Searching crystals that contain silver for a target maximum zone-centre phonon frequency without LO shift

This section searches 12 crystals that contain silver for a maximum zone-centre phonon frequency without LO shift of 549.10 cm⁻¹ within 20.00 cm⁻¹. Each candidate is calculated in turn with MACE-MPA-0 in MACE 0.3.16.

Earlier calculations give the mean nearest-neighbour distance of each candidate, as the following table lists.

| candidate | structure | mean nearest-neighbour distance (Å) |
|---|---|---|
| Ga3Ag2 | P-3m1 | 2.6869 |
| Ag2AuSn | F-43m | 2.9381 |
| ZnAg2SnO4 | P-3m1 | 2.0949 |
| Nb2Co3Ag | R-3m | 2.5646 |
| AlAg6Pb | Pmm2 | 2.8933 |
| In4AgAu3O8 | Imm2 | 2.1149 |
| TaAlAgIr | F-43m | 2.7584 |
| LiGa2Ag | P2/m | 2.7773 |
| KLi4Ag3S4 | P-43m | 2.6338 |
| Ni2AgSn | Heusler | 2.6750 |
| InAgO | P4_222 | 2.1526 |
| AgGeB4 | Pmmm | 2.0394 |

Earlier results establish a rule that holds for crystals that contain silver: as the mean nearest-neighbour distance rises, the maximum zone-centre phonon frequency without LO shift mostly falls. This rule steers the search.

1. The first candidate is TaAlAgIr, and its maximum zone-centre phonon frequency without LO shift comes out as 222.85 cm⁻¹.
2. The result is too low. A smaller mean nearest-neighbour distance points to ZnAg2SnO4, with 2.0949 Å, and the calculation gives 536.95 cm⁻¹.

This crystal is the one the search looks for, so it ends here.